## Finding the biaxial strain in the (001) plane that gives MnFeCoNi (P2/m) a chosen mean nearest-neighbour distance

This section searches for the biaxial strain in the (001) plane that gives MnFeCoNi (P2/m) a mean nearest-neighbour distance of 2.494 Å, within 0.003 Å, using MEAM in LAMMPS. In this workflow the setting can take the values -2.25, -1.5, -0.75 and 0 % and nothing in between.

The search begins with a run at -2.25 %, which gives 2.476 Å. So far the result is too low, and stretching a crystal usually moves its atoms apart. The search therefore moves to -0.75 %, on the side that corrects this, and obtains 2.514 Å. A straight line through the last two runs reaches the target at about -1.54 %. The nearest setting available is -1.5 %, which gives 2.495 Å. Since this is close enough to 2.494 Å, within the tolerance, no further runs are needed. The search took three runs in total.